**Target band gap: a search through crystals that contain tin**

The question is which of 13 crystals that contain tin has a band gap of 2.676 eV, within 0.100 eV. The band gap is calculated with PBEsol in Quantum ESPRESSO, one candidate at a time.

The following table gives the formation energy of the candidates. These values come from earlier calculations.

```
candidate    structure  formation energy (eV/atom)
Si3Sn             P3m1                        0.14
CaSnN2            R-3m                        0.03
SrCaSn2O6        I-42m                       -2.31
SiSn3C4           P3m1                        0.77
Cr4Sn2CN         P-3m1                       -0.14
Ti12In2SiSn      P-6m2                       -0.29
SiGe2SnO8         Cmmm                       -1.94
Ca2ZrSnO6         Pmm2                       -2.74
KScSn2O6          Amm2                       -1.99
Au3Sn2Sb4        P-3m1                       -0.02
SiGeSn2O8        P-4m2                       -1.70
Cd2SiSnP4          I-4                       -0.15
Si5SnC2           Amm2                        0.35
```

Guide for the search: earlier results for crystals that contain tin. In these, the band gap is mostly smaller where the formation energy is higher.

The first calculation is for Cd2SiSnP4. The result is 1.147 eV. The result falls short. The search moves to a lower formation energy. The candidate is SiGe2SnO8, at -1.94 eV/atom. The result is 1.785 eV. The last result is too low. A crystal with a lower formation energy is next. This is Ca2ZrSnO6, with a formation energy of -2.74 eV/atom. It gives 2.655 eV. The tolerance is met. This crystal is the result of the search.